The aim is to find the strain along [110] under uniaxial stress at which the density of Ni2Pt (I4/mmm) reaches 13.828 g/cm³, within 0.005 g/cm³, using PET-OMat-S calculations in UPET. At present, the calculations can be carried out at -1.6, -0.8, 0, +0.8 and +1.6 % only.

Starting at +1.6 %, the calculation gives 13.749 g/cm³. So far the result is too low. It is known that stretching a crystal usually lowers its density. Following this, the search moves to +0.8 % and obtains 13.776 g/cm³. Using a straight line through the two latest results gives about -0.74 %, and the run at -0.8 %, the nearest setting, gives 13.827 g/cm³. With this result inside the tolerance, no further runs are needed.